Out of 15 point defects in crystals that contain oxygen, which one has a change in volume per atom of 4.80 % within 0.30 %? Candidates are calculated one at a time with PBE in the unnamed code to answer this. Earlier calculations already give the distance to the site's neighbours for every candidate, as listed here:

```
candidate   crystal structure                      defect  mean distance to neighbours (Å)
Zn3CdO4                  P3m1                    16.7% Al                           1.8983
NaLiAg2O2                C2/c  Pb-doped, cell of 24 atoms                           2.4998
Y2Si2O7                P2_1/m  Ba-doped, cell of 44 atoms                           2.7247
MnIn2FeO6               P-6m2                      25% Sn                           2.1992
AlCuSnO4                 Imma                     12.5% N                           1.8940
V2AlO4               I4_1/amd  Mo-doped, cell of 28 atoms                           2.1417
Na2CoSnO4                C2/m  Sb-doped, cell of 32 atoms                           2.2967
NaLiTaNbO6                 R3  Ni-doped, cell of 40 atoms                           2.2004
MgGeO3                    R-3  Ag-doped, cell of 40 atoms                           2.2669
MgSeO4                   Cmcm   S-doped, cell of 36 atoms                           1.4982
Si2GeO6                    C2                      25% Ga                           1.8457
MnAl2O4                spinel  Zn-doped, cell of 28 atoms                           2.1178
Mg2Zn3O5                 R-3m  La-doped, cell of 40 atoms                           2.3289
MgZnSn4O10               Amm2  Sb-doped, cell of 48 atoms                           2.0590
LiCo2O4                  P2/m                      25% Fe                           1.8803
```

For point defects in crystals that contain oxygen, earlier results show that the change in volume per atom is mostly larger where the distance to the site's neighbours is larger, so the search follows that trend.

For the first candidate, S-doped MgSeO4, the calculated change in volume per atom is -1.47 %.

As the result lies below the target, the search continues with Ni-doped NaLiTaNbO6, where the distance to the site's neighbours is larger at 2.2004 Å, and obtains 0.07 %.

The result is too low, so a crystal whose distance to the site's neighbours is larger comes next. That is Pb-doped NaLiAg2O2 (2.4998 Å), which gives 5.79 %.

From a straight line through the last two points, the target should lie at a distance to the site's neighbours of around 2.4480 Å. La-doped Mg2Zn3O5, at 2.3289 Å, is the closest of those left and gives 6.63 %.

The result for La-doped Mg2Zn3O5 moved away from the target, against the rule of thumb, so the distance to the site's neighbours is evidently not all that matters. The search continues regardless. Being too high, this calls for a candidate with a distance to the site's neighbours that is smaller. Ag-doped MgGeO3, at 2.2669 Å, gives 2.20 %.

Being too low, this calls for a candidate with a distance to the site's neighbours that is larger. Sb-doped Na2CoSnO4, at 2.2967 Å, gives 4.66 %.

This crystal fits the requirement, so no further candidates need to be checked.